The question is what pressure brings the band gap of Mg2TiSiO6 (R3) to 3.499 eV, give or take 0.007 eV. It is settled by PBE calculations in CP2K. Calculations are limited to 0, 3, 6 and 9 GPa.

The first run, at 0 GPa, gives 3.355 eV. Since the first run sat at the edge of the available settings and its value was too low, the remaining settings all lie on one side. Of these, 6 GPa is tried next and gives 3.456 eV.

The last two runs, joined by a straight line, point to about 8.6 GPa. The run is made at 9 GPa, the nearest setting, and gives 3.503 eV. The result is within the tolerance. The search is complete after three runs.